**KBr (rock salt): adjusting the share of K replaced by Cs to reach a given longitudinal speed of sound**

Our question concerns KBr (rock salt): what share of K replaced by Cs brings its longitudinal speed of sound to 2.257 km/s, give or take 0.040 km/s? To find out, we run PET-OMAD-S calculations in UPET 0.3.1. The calculations in this exercise can only be run at the following settings: 0, 25, 50, 75 and 100 %.

The first calculation, at 75 %, yields 2.413 km/s. Because the result is too high and a single run says nothing about the direction, we add a run at 25 %. The result is 2.720 km/s. The direction was wrong, so we move to the other side, to 100 %. The result is 2.259 km/s. This meets the target of 2.257 km/s within the tolerance, and the search is complete.